## Setting the density of LaVO4 (I4_1/amd) with the pressure: a worked example

We want the density of LaVO4 (I4_1/amd) to equal 4.87 g/cm³, within 0.01 g/cm³. The setting we vary is the pressure. Each run is a PBEsol calculation in the unnamed plane-wave code. Keep in mind that only a few settings are available. They are 0, 1.5, 3 and 4.5 GPa.

First we try 0 GPa. We obtain 4.71 g/cm³. The current value is too low. Here the physics helps, since pressure raises the density. The next setting is therefore 1.5 GPa. It gives 4.77 g/cm³. A straight line through the two latest points crosses the target at roughly 4.0 GPa. So we go to 4.5 GPa, the nearest setting. This gives 4.88 g/cm³. The result is close enough to the target of 4.87 g/cm³. We can stop the search now.